# Screening crystals that contain phosphorus for a given Debye temperature

Among 12 crystals that contain phosphorus, we look for a Debye temperature of 228 K within 10 K, calculating one candidate after another with PBEsol in GPAW. The table lists the volume per atom for each candidate, taken from earlier calculations.

```
candidate       structure  volume per atom (Å³)
Al3P2N               P3m1                16.896
Al5As4P              Imm2                22.448
Cd2SiGeP4             I-4                21.539
Al4Sb2AsP           I-42m                25.192
KSnPBr2             P-6m2                31.621
ZnSiAsP        I2_12_12_1                20.012
AlP           zinc blende                20.527
AlPO4                 I-4                15.600
ZnBeGe2As2P2           C2                19.756
AlInP2              P-4m2                22.733
MgSnAsP        I2_12_12_1                26.073
Al4SbAs2P              Pm                23.704
```

Earlier results for crystals that contain phosphorus show that those with a larger volume per atom mostly have a lower Debye temperature. This guides the choice of candidates.

We begin with AlInP2, which gives 375 K.

Since the value is above the target, we turn to MgSnAsP, with a larger volume per atom of 26.073 Å³. It returns 274 K.

To bring the value down, the next candidate has a larger volume per atom. This is KSnPBr2 at 31.621 Å³, giving 161 K.

The search ends without a match. From the results so far and the rule that guided the search, the wanted crystal should have a volume per atom between 26.073 Å³ and 31.621 Å³, but none of the untried candidates lies in that range. The closest result was that of MgSnAsP, at 274 K.